BN (P6_3/mmc): finding the biaxial strain in the (0001) plane that gives a chosen band gap

The task is to find the biaxial strain in the (0001) plane that gives BN (P6_3/mmc) a band gap of 3.409 eV, to within 0.006 eV. The band gap is calculated with LDA (VWN) in FLEUR. Before these calculations, the structures were relaxed with r2SCAN+rVV10. The available runs are limited to -0.5, 0, +0.5 and +1 %.

The first run, at 0 %, gives 3.374 eV.

The first result is too low. A second run at +0.5 % is needed to see the trend, and it gives 3.336 eV.

By a linear estimate, the target lies at about −0.46 %. The closest setting we can use is −0.5 %, which gives 3.411 eV.

This meets the target of 3.409 eV within the tolerance. The search stops after three runs.